# Locating a crystal with a given formation energy among crystals of 5 elements

The task is to find, among 11 crystals of 5 elements, a crystal whose formation energy is −0.4270 eV/atom to within 0.1000 eV/atom. Candidates are computed one by one with PBE in GPAW 26.7.0. For reference, the table below lists the mean nearest-neighbour distance of every candidate, taken from earlier calculations.

| candidate | structure | mean nearest-neighbour distance (Å) |
|---|---|---|
| SnPb4TeSeS3 | Imm2 | 2.968 |
| In2Cu2Te2SeS | P1 | 2.468 |
| Ba3ZrSnPbO9 | Amm2 | 2.265 |
| La2Al2Au6SiSn | C2/m | 2.788 |
| HfCoRh2Ir3As4 | Pm | 2.458 |
| Al2Ga2InSbAs4 | Cm | 2.521 |
| Rb2KCr2AgO8 | P-3m1 | 1.972 |
| Ba2SrHf2TiO9 | Cmmm | 2.191 |
| Zn2Cd2HgSe3S2 | Cm | 2.497 |
| SrZrHfPbO6 | I-4 | 2.209 |
| HfSi2GeN4O2 | P1 | 1.751 |

For crystals of 5 elements, previous results suggest that the formation energy is mostly higher where the mean nearest-neighbour distance is larger. The choice is guided by this.

Our first choice is SrZrHfPbO6. Its formation energy is −2.8959 eV/atom.

The value is below the target, so we turn to a crystal with a larger mean nearest-neighbour distance. For SnPb4TeSeS3, at 2.968 Å, the result is −0.4640 eV/atom.

This result is within the tolerance of the target value, so the search stops, having needed two runs.